This entry documents a search among 10 films that contain yttrium for a surface energy of 0.874 J/m² (tolerance 0.060 J/m²), evaluating candidates individually with PBE in Quantum ESPRESSO. For reference, the mean nearest-neighbour distances of the candidates, taken from earlier calculations, are as follows.

| candidate | crystal structure | film | mean nearest-neighbour distance (Å) |
|---|---|---|---|
| YIn2N3(10-10) | P-3m1 | 11.8 Å | 2.2580 |
| YB12(001) | Fm-3m | 11.2 Å | 1.7661 |
| BaYAs(100) | I4/mmm | 6.7 Å | 3.1487 |
| YScO3(11-20) | P3m1 | 3.5 Å | 2.0190 |
| YSc2In2N5(110) | C2/m | 9.4 Å | 2.1506 |
| Y2O3(0001) | R-3c | 5.0 Å | 2.1121 |
| YO(001) | rock salt | 14.5 Å | 2.3530 |
| Y2Sc2InN5(110) | I4/mmm | 7.1 Å | 2.2594 |
| Y2ClF(11-20) | R3m | 5.5 Å | 2.4327 |
| LaY(11-20) | R3m | 5.5 Å | 3.4855 |

The search draws on a tendency seen in earlier results for films that contain yttrium, where those with a larger mean nearest-neighbour distance mostly have a lower surface energy.

Calculated first, YB12(001) has a surface energy of 3.650 J/m². The value is above the target. Next comes a crystal with a larger mean nearest-neighbour distance: BaYAs(100), at 3.1487 Å. Its result is 0.237 J/m². This result is too low. A crystal with a smaller mean nearest-neighbour distance is therefore next. This is YO(001), with a mean nearest-neighbour distance of 2.3530 Å. It gives 0.718 J/m². On a straight line through the last two points, the target corresponds to a mean nearest-neighbour distance of approximately 2.0949 Å. The nearest remaining crystal, Y2O3(0001) (2.1121 Å), gives 1.262 J/m². The straight line through the two most recent results reaches the target at a mean nearest-neighbour distance of about 2.2839 Å. Y2Sc2InN5(110), whose mean nearest-neighbour distance of 2.2594 Å is nearest, yields 0.887 J/m². After five runs, Y2Sc2InN5(110) is found to meet the target, with 0.887 J/m².